From 13 crystals that contain selenium, a crystal is to be identified whose band gap is 1.22 eV, within 0.02 eV. The band gap is obtained one candidate at a time from HSE06@PBE calculations in GPAW. The crystal structures had been relaxed with r2SCAN+D3(BJ) before these calculations.

The table below lists the mean atomic mass of each candidate, which is already known.

```
candidate          mean atomic mass (u)
In4Se3S (Cm)                         91
BiSb5Te7Se2 (Cm)                    125
ZrHf4Se10 (C2/m)                    106
WSeS (Cm)                            98
WMoSeS3 (P3m1)                       76
W2MoSe2S4 (Cm)                       83
Zr3Se2S4 (P-1)                       62
ZrSeS (P3m1)                         67
In4Se3S (Pm)                         91
Hf3Se2S4 (P-1)                       91
WMo3Se2S6 (Pmm2)                     68
Al8Te4Se3S (P3m1)                    62
ZrHf2Se2S4 (C2/m)                    82
```

The choice is guided by earlier results for crystals that contain selenium: where the mean atomic mass is higher, the band gap mostly takes a smaller value. The first crystal calculated is Hf3Se2S4, with a result of 1.71 eV. Since the value is too high, a candidate with a higher mean atomic mass is chosen, namely ZrHf4Se10 (106 u). The calculation gives 1.22 eV. As this agrees with the target value of 1.22 eV within the tolerance, this crystal is the one sought.